Crystals that contain antimony with a given bulk modulus

This entry searches 8 crystals that contain antimony for a bulk modulus of 54.8 GPa within 0.5 GPa. Each candidate is calculated in turn with r2SCAN+D3(BJ) in VASP 6.6.1.

Earlier calculations give the volume per atom of each candidate, listed below.

```
candidate	volume per atom (Å³)
GaSb (zinc blende)	28.4
GaSb (wurtzite)	28.4
AlGaIn2Sb4 (Pmm2)	31.6
GaInSb2 (P3m1)	31.5
Sb2Te2Se3 (C2/m)	32.7
BSb (zinc blende)	17.9
InSb (zinc blende)	34.7
AlSb (zinc blende)	29.1
```

Earlier results for crystals that contain antimony show that those with a larger volume per atom mostly have a lower bulk modulus. This trend guides the choice of candidates, and it applies only to crystals that contain antimony.

A first calculation for InSb yields 45.5 GPa. This is too low, so a crystal with a smaller volume per atom is next: Sb2Te2Se3, with 32.7 Å³. It gives 13.5 GPa. Sb2Te2Se3 goes against the expected trend and lands further from the target. The volume per atom alone does not decide, and the search goes on. The next candidate, GaSb (zinc blende), has a smaller volume per atom of 28.4 Å³ and gives 54.5 GPa. This matches the target of 54.8 GPa within the tolerance, so the crystal is the one looked for.